## Search among crystals that contain antimony for a given minimum direct gap

The question is which of 12 crystals that contain antimony has a minimum direct gap of 0.72 eV, within 0.07 eV. The minimum direct gap is calculated with LDA in GPAW, one candidate after the other. Structure relaxation was done with rev-vdW-DF2 prior to the calculations listed here. For all candidates, the mean atomic mass is known in advance:

```
candidate           mean atomic mass (u)
WSiSb2O8 (Pm)                       48.6
B5SbN6 (Cm)                         21.7
GeBi2Sb2S7 (P-3m1)                  79.9
MnSbS3 (C2/m)                       54.6
Sb2Te2Se (R3m)                     115.5
GeBiSbTe4 (R3m)                    130.5
Ge2SbAsSe5 (P3m1)                   81.9
GeBi3SbSe7 (P3m1)                  114.5
Sb2Se3 (Pnma)                       96.1
HgSbI2N (Amm2)                     118.0
YGeSb3Te7 (P3m1)                   118.3
ScGe2SbS5 (P3m1)                    52.5
```

The choice follows a trend seen in earlier results for crystals that contain antimony. When the mean atomic mass is higher, the minimum direct gap is mostly smaller.

Candidate 1 is Sb2Te2Se, with a result of 0.25 eV. Below the target, so we move to a lower mean atomic mass. Sb2Se3 has 96.1 u and gives 0.75 eV. This is the crystal the search looked for.